We want to find the pressure at which the minimum direct gap of Cu2HgSiS4 (I-42m) comes to 1.75 eV, to within 0.01 eV, using HSE06 calculations in VASP 6.6.1. The available settings are 0, 2, 4, 6 and 8 GPa, and any answer must come from this list.

The first run, at 0 GPa, gives 1.67 eV. The first run already used the setting at the end of the range, and its value came out too low. Only settings on one side remain, so the next run used 2 GPa, which gave 1.75 eV. This result is inside the tolerance, so the search is complete.